Screening crystals of space group Pmm2 for a given mean nearest-neighbour distance

This search runs through 9 crystals of space group Pmm2 one at a time, calculating the mean nearest-neighbour distance with PET-OMAD-S in UPET 0.3.1, until one gives 2.7272 Å within 0.0300 Å. Known beforehand for all candidates is the mean atomic mass, given here:

| candidate | mean atomic mass (u) |
|---|---|
| ZrHfSiGe | 92.6 |
| ZrHfTi3W3Si8 | 74.3 |
| NbWCN | 75.7 |
| Ca2TiSnO6 | 34.3 |
| Ti5Nb | 55.4 |
| Sc2GeTe2Se2 | 82.2 |
| Al2CdAg5 | 88.2 |
| Zn6Te2SeS3 | 68.6 |
| BaSrTi2O6 | 41.7 |

For crystals of space group Pmm2, earlier results link a higher mean atomic mass to a larger mean nearest-neighbour distance in most cases. Candidates are chosen with this in mind.

1. The first candidate is BaSrTi2O6. Its mean nearest-neighbour distance comes out as 2.0721 Å.
2. The value is too low. The candidate Al2CdAg5 has a higher mean atomic mass, 88.2 u, and its result is 2.8097 Å.
3. The last two results define a straight line that reaches the target at a mean atomic mass of about 83.0 u. The next candidate, Sc2GeTe2Se2 (82.2 u), gives 2.7368 Å.

The crystal meets the criterion, so no further candidate is needed. Total: three runs.